Our target is a shear modulus of 162.30 GPa, within 4.00 GPa, among 11 crystals of space group Pm-3m. The shear modulus is calculated one crystal at a time with PBEsol in VASP. From earlier calculations we already know the mean nearest-neighbour distance of each candidate:

```
candidate  mean nearest-neighbour distance (Å)
Zr3HfN4                                  2.269
Ge4Te3Se                                 2.914
La3GaN4                                  2.553
RbK3Br4                                  3.320
BaSr3Te4                                 3.355
Y3PbS4                                   2.788
Mg8SiGe3                                 2.746
Ti3AlB                                   2.291
Cd3PbF8                                  2.371
Pt4Se3S                                  2.579
RbK3H4                                   2.849
```

Earlier results give a guide for crystals of space group Pm-3m: when the mean nearest-neighbour distance is larger, the shear modulus is mostly lower.

Starting with BaSr3Te4, we get 20.46 GPa.

The value is too low. Going to a smaller mean nearest-neighbour distance, the next candidate is Zr3HfN4 at 2.269 Å, giving 164.67 GPa.

That matches 162.30 GPa within the tolerance, so this crystal is our answer.